### Pressure and the change in volume per atom of NiAs (NiAs type)

Search log for NiAs (NiAs type): which pressure gives a change in volume per atom of -5.3 %, with a tolerance of 0.2 %? Each point is a PBEsol calculation in Quantum ESPRESSO 7.5. Available settings for the runs: 2.5, 5, 7.5 and 10 GPa, and no others.

At 7.5 GPa, the first calculation returns -4.2 %.

The value lies above the target. Since one run cannot tell which direction helps, a second is made at 10 GPa, with -5.4 %. Close enough to -5.3 %. Done after two runs.